**Volume per atom of Cs2Tl2I3Cl3 (R3m) as a function of biaxial strain in the (0001) plane**

At which biaxial strain in the (0001) plane does the volume per atom of Cs2Tl2I3Cl3 (R3m) reach 40.2 Å³, within 0.1 Å³? We answer this with PBEsol calculations in GPAW. Settings available for runs: -1, -0.5, 0, +0.5 and +1 %. Intermediate values are not covered.

Starting at 0 %, the result is 39.9 Å³.

Stretching a crystal usually gives it more volume. With the value so far too low, the search continues at +1 %, which yields 40.2 Å³.

This matches the target of 40.2 Å³ within tolerance. The search stops after two runs.